At which biaxial strain in the (001) plane does the strain normal to the plane of MgZnCd2Te4 (Cm) reach -0.942 %, within 0.200 %? Calculations with PBE in Quantum ESPRESSO 7.5 answer this. Runs are possible only at -2, -1, +1 and +2 %.

The first run, at -2 %, gives 2.107 %. So far the value is too high. It is known that a crystal that is stretched in a plane usually gets thinner across it. This points to -1 % as the next setting. The result is 1.058 %. The linear estimate from the last two runs is about +0.9 %. The next run uses the nearest available setting, +1 %, and gives -1.027 %. This lies within the tolerance. The search ends after three runs.